Sought: a crystal among 9 crystals of space group Amm2 with a transverse speed of sound of 3.65 km/s, to within 0.07 km/s. Calculations use PET-OMat-S in UPET, one candidate after another. The table lists the volume per atom for each candidate, taken from earlier calculations.

```
candidate   volume per atom (Å³)
ScZr5GaTe2                  21.9
CaZn2CdO4                   15.5
KHf2FeO6                    14.0
Cd4TeSeS2                   29.5
Cd3NiS4                     23.5
TaNb4N5                     11.1
Co3Cu3W2                    12.2
TaNb4W2Mo3                  17.0
Pd5PtSi3                    14.5
```

The choice rests on earlier results for crystals of space group Amm2, in which a larger volume per atom mostly comes with a lower transverse speed of sound.

First up is Cd3NiS4, with a result of 1.88 km/s. That lies below the target. Choosing a smaller volume per atom leads to Co3Cu3W2, at 12.2 Å³, which gives 2.50 km/s. Since the value is too low, TaNb4N5 follows, with its smaller volume per atom of 11.1 Å³. The result is 4.79 km/s. No untried candidate has a volume per atom between 11.1 Å³ and 12.2 Å³, which is where the results so far and the search rule put the wanted crystal. The search therefore stops. Its closest result was 4.79 km/s, for TaNb4N5.